**GaTe (single layer): biaxial strain in its plane required for a specified film height**

Target: a film height of 5.02 Å for GaTe (single layer), within 0.01 Å. Setting varied: biaxial strain in its plane. Each run is calculated with LDA in GPAW 26.7.0. Calculations can be performed at -2.4, -1.2, 0, +1.2 and +2.4 % only.

Starting at 0 %, the run returns 4.93 Å. The result lies below the target. To find the direction, a second run at +2.4 % is needed, and it gives 4.84 Å. A straight line through the last two runs reaches the target at about -2.4 %. The nearest available setting is -2.4 %, which gives 5.02 Å. That lies within the tolerance, which ends the search.